## The minimum direct gap across crystals that contain magnesium: a search for a set value

Which of 13 crystals that contain magnesium has a minimum direct gap of 1.205 eV, within 0.200 eV, is determined by calculating the minimum direct gap of one candidate at a time with PBEsol in GPAW 26.7.0.

The candidates and their mean nearest-neighbour distance, known from earlier calculations, are as follows.

```
candidate    structure  mean nearest-neighbour distance (Å)
MgZn2CdS4           Cm                               2.3630
MgGeAsP     I2_12_12_1                               2.4177
Mg4Te3Se         I-42m                               2.6633
BaMgWMoO8          I-4                               1.8959
Mg4Ta2O9         P-3c1                               1.9696
MgSc2GeO6       P4/mmm                               1.9579
CaMgAsI           Pmm2                               2.7199
MgSiSeC            R3m                               2.0156
CaMgC2O6           R-3                               1.4778
MgZn7Se2S6        P3m1                               2.3401
MgHg2SeS2        I-4m2                               2.5229
Mg2GeO4          P-3m1                               1.8640
Mg2Sn2SeS3          Pm                               2.7016
```

Among crystals that contain magnesium, a larger mean nearest-neighbour distance has in earlier results mostly gone with a smaller minimum direct gap, and the choice is made accordingly.

The search begins with CaMgC2O6, which gives 5.482 eV. With the value too high, the next choice is MgGeAsP, whose mean nearest-neighbour distance of 2.4177 Å is larger. The calculation gives 1.155 eV. The value is within the tolerance of the target, so this is the crystal that was looked for, and two runs were needed.